Calculations with r2SCAN in the unnamed plane-wave code were used to find which of 12 crystals of space group R3m has a volume per atom of 9.554 Å³, within 0.600 Å³. We calculated one candidate at a time. The following table lists the mean atomic mass, which is known for every candidate.

| candidate | mean atomic mass (u) |
|---|---|
| Ga2AsP | 61.3 |
| Cd2TeS | 96.1 |
| NbVSiC | 46.0 |
| In8As4P3N | 82.8 |
| Tl3AsS3 | 112.0 |
| Ti7C3N4 | 30.5 |
| GaIn4AsP4 | 72.8 |
| Si2Ge2Sn | 64.0 |
| Mg2SeS | 39.9 |
| GaIn3N4 | 58.8 |
| ZrVSiC | 45.6 |
| Al4Sb3As | 68.5 |

In earlier results for crystals of space group R3m, crystals whose mean atomic mass is higher mostly have a larger volume per atom. We rely on this trend when selecting candidates.

1. For the first candidate, Mg2SeS, the volume per atom came out as 24.439 Å³.
2. The value was too high. The next candidate, Ti7C3N4, has a lower mean atomic mass of 30.5 u, and it gave 9.757 Å³.

It is therefore the crystal that was looked for. The search required two runs.